A search through crystals that contain aluminium for a wanted value of shear modulus

Among 13 crystals that contain aluminium, one with a shear modulus of 40 GPa, within 4 GPa, is to be found. Candidates are calculated one by one with PBEsol in VASP 6.6.1.

Earlier calculations give the volume per atom of each candidate, listed in the table below.

| candidate | volume per atom (Å³) |
|---|---|
| AlRh2Mo (P4/mmm) | 13.703 |
| Hf2Al3Pd (R-3m) | 16.657 |
| TaAl5CuMo (P4/mmm) | 14.915 |
| AlAgAs2P2 (C2) | 20.358 |
| AlGa3P3N (R3m) | 17.552 |
| AlGaSbAs (I2_12_12_1) | 25.702 |
| AlGa2P3 (Imm2) | 20.221 |
| Sc4AlGaN6 (C2/m) | 10.500 |
| ScAl3C3 (P6_3/mmc) | 11.518 |
| Al2Ga2AsP3 (Amm2) | 20.889 |
| Al3AsP2 (Cc) | 21.243 |
| AlGa2P2N (Imm2) | 16.588 |
| Al2Ga2SbAs3 (Cmm2) | 24.282 |

We can be guided by a trend seen before in crystals that contain aluminium: those with a larger volume per atom mostly have a lower shear modulus. We start with Hf2Al3Pd. The calculation gives 86 GPa. Since the value is too high, we look for a larger volume per atom. Al3AsP2, at 21.243 Å³, gives 44 GPa. Since this crystal meets the target, the search is finished after two runs.